We search 11 crystals that contain oxygen for an effective hole mass of 1.17 mₑ, allowing 0.10 mₑ. One candidate at a time is calculated with PBE+D3(BJ) in CP2K 2026.2. Before these calculations, all structures were relaxed with a different method, PBEsol. Earlier calculations give the minimum direct gap of each candidate:

```
candidate               minimum direct gap (eV)
GaBSO2 (Ima2)                              2.23
LiAg7O4 (C2/m)                             0.47
BiSbO4 (P2_1/c)                            1.46
ZnGaTlO4 (R3m)                             0.43
Zn2SiSnO6 (R3)                             2.46
NaZnSiHO4 (P2_12_12_1)                     3.60
Zn2Al3InO8 (R-3m)                          2.98
AlGaAg2O4 (C2/m)                           1.22
Mg2As2O7 (C2/m)                            3.14
GaBTeO2 (Cc)                               1.18
BaO2 (I4/mmm)                              2.19
```

Among crystals that contain oxygen, a larger minimum direct gap mostly goes with a larger effective hole mass, as earlier results show. The search uses this to pick candidates.

1. First comes NaZnSiHO4, whose effective hole mass is 2.13 mₑ.
2. Above the target: the next choice is Zn2SiSnO6, with a smaller minimum direct gap of 2.46 eV, giving 2.24 mₑ.
3. The rule of thumb fails for Zn2SiSnO6, whose result moved away from the target. The minimum direct gap is therefore not the only thing that counts. Being above the target, this points to a crystal with a smaller minimum direct gap, and AlGaAg2O4, at 1.22 eV, yields 1.15 mₑ.

With 1.15 mₑ, AlGaAg2O4 meets the target after three runs.